Searching among crystals of space group P3m1 for a prescribed minimum direct gap

We seek, among 10 crystals of space group P3m1, a crystal with a minimum direct gap of 6.2 eV to within 0.2 eV. Each candidate is calculated in turn with PBE0@PBE, using GPAW. Before these calculations were made, the structures had been relaxed with a different method, r2SCAN. Each candidate's mean atomic mass is known beforehand, as the following table shows.

```
candidate,mean atomic mass (u)
Zn3HgTe4,113.4
SnC,65.4
HfSi3O8,32.6
Zn3BeS4,41.7
Al4SbAs2P,51.3
Si3SnO8,27.6
SiC,20.0
Ga6As5P,68.7
GeC,42.3
Al5BN6,19.1
```

Earlier results for crystals of space group P3m1 show that those with a higher mean atomic mass mostly have a smaller minimum direct gap. This guides the choice among the candidates.

We begin with GeC, for which the calculation gives 5.0 eV. To raise the result, a crystal with a lower mean atomic mass is chosen, namely SiC at 20.0 u, and it yields 4.8 eV. Contrary to the rule of thumb, SiC takes the result further from the target, which shows that the mean atomic mass is not the only factor at work. We continue the search all the same. Since the result falls short of the target, we turn to a lower mean atomic mass and take Al5BN6, with 19.1 u, which gives 6.2 eV. That agrees with 6.2 eV within the tolerance, so this crystal is the one we were looking for.